Finding the biaxial strain in the (001) plane that gives Cu3Sn (Pmmn) a wanted volume per atom

We want the volume per atom of Cu3Sn (Pmmn) to be 14.052 Å³, within 0.020 Å³, and vary the biaxial strain in the (001) plane to get there. The calculations use PBEsol in VASP 6.6.1. Possible runs are restricted to the settings -2.4, -1.2, 0, +1.2 and +2.4 %.

We start at 0 % and obtain 13.856 Å³.

Current value: too low. Because stretching a crystal usually gives it more volume, the search moves toward +2.4 %. Result: 14.066 Å³. That is within tolerance: +2.4 % gives 14.066 Å³, after two runs in all.